# Finding the share of Mo replaced by W that gives AlMo4S8 (F-43m) a target density

We search for the share of Mo replaced by W that sets the density of AlMo4S8 (F-43m) to 5.56 g/cm³ within 0.10 g/cm³. Each run uses PBEsol in SIESTA 5.4.2. Calculations are available only at 0, 25, 50, 75 and 100 %.

At 100 %, the first calculation yields 7.50 g/cm³. A value that is too high results from the first, extreme setting. Only the settings on one side stay in play. 75 % follows and gives 6.85 g/cm³. A linear estimate from the last two runs points to about 25 %. We run the closest available setting, 25 %. This yields 5.55 g/cm³. This agrees with the target within the tolerance, and the search ends.